This section determines which strain along [100] under uniaxial stress brings the transverse strain of FeCoB2 (Amm2) to 0.745 % within 0.080 %, using PBE in VASP 6.6.1. Calculations are available only at -2, -1, +1 and +2 %.

At -1 %, the starting point, the value is 0.380 %. It is known that a crystal that is stretched in one direction usually shrinks across it. Given a result that is too low, the search continued with -2 %, which gave 0.753 %. This satisfies the tolerance around the target 0.745 %, and the search concludes after two runs.